## Tuning the net spin moment per atom of FePd3 (Pmmm) by share of Pd replaced by Pt

This search looks for the share of Pd replaced by Pt that brings the net spin moment per atom of FePd3 (Pmmm) to 0.991 μB. A deviation of up to 0.005 μB is accepted. All runs use LDA in FLEUR MaX-R8.1. Structural relaxation was done separately, using PBE. Calculations could be carried out at 0, 33.3, 50, 83.3 and 100 % and at no other settings.

We begin at 33.3 %. The result is 0.962 μB. This undershoots the target. To learn which way to move, we try 83.3 %. The result is 0.906 μB. A linear estimate from the last two points puts the target near 7 %. We run at 0 %, the closest setting available. The result is 0.992 μB. This is close enough to the target value of 0.991 μB. The search therefore ends.